The task is to find the biaxial strain in the (0001) plane at which MoTeS (R3m) has a band gap of 0.433 eV, within 0.007 eV. Calculations with r2SCAN in VASP provide the answer. The crystal structures were relaxed with PBE+D3(BJ) before these calculations. Only the settings -3, -1.5, 0, +1.5 and +3 % are available for runs.

At -3 %, the first calculation yields 0.590 eV. The first value is too high, and the setting behind it already lies at the edge of the range. The remaining candidates all lie on one side, and 0 % comes next. It yields 0.455 eV. The result approaches the target without reaching it, so +1.5 % comes next and gives 0.419 eV. None of the available settings works. The results for 0 % and +1.5 % enclose the target of 0.433 eV, and both lie outside the tolerance. Of the two, +1.5 % comes closest with 0.419 eV. A linear estimate places the target at about +0.9 %.